### Finding the biaxial strain in the (0001) plane that gives BN (P6_3/mmc) a target minimum direct gap

The task is to find the biaxial strain in the (0001) plane that gives BN (P6_3/mmc) a minimum direct gap of 3.375 eV, to within 0.020 eV. The runs use rev-vdW-DF2 in VASP. Calculations are available only at the following settings: -2, -1, 0, +1 and +2 %.

Starting at +1 %, the run gives 3.443 eV. The result exceeds the target. A second run at +2 %, needed to find the direction, yields 3.366 eV. The run at +2 % gives 3.366 eV, which meets the target. That ends the search after two runs.